We want to know at which pressure the lattice parameter c of MgZn2Cd2S5 (R3m) comes to 48.6403 Å, give or take 0.0600 Å. The calculations were done with PET-OMat-S in UPET. I should say that runs are possible at 0, 2, 4 and 6 GPa and at nothing in between.

At 0 GPa, the first calculation gave 49.5825 Å. The value so far is too high. Since pressure usually shortens the lattice parameters, the next setting belongs on the side that corrects this, so I tried 2 GPa, which gives 49.1388 Å. Drawing a straight line through the last two results puts the target at roughly 4.2 GPa. The closest setting I could use was 4 GPa, and it gave 48.7644 Å. That is an improvement, but not yet enough, so the next setting was 6 GPa, further in the same direction. It gave 48.4399 Å. The two neighbouring settings 4 GPa and 6 GPa give results on either side of 48.6403 Å, and neither is within the tolerance. The better of them is 4 GPa, with 48.7644 Å. A straight line between the two results meets the target at about 4.8 GPa, which falls between the available settings.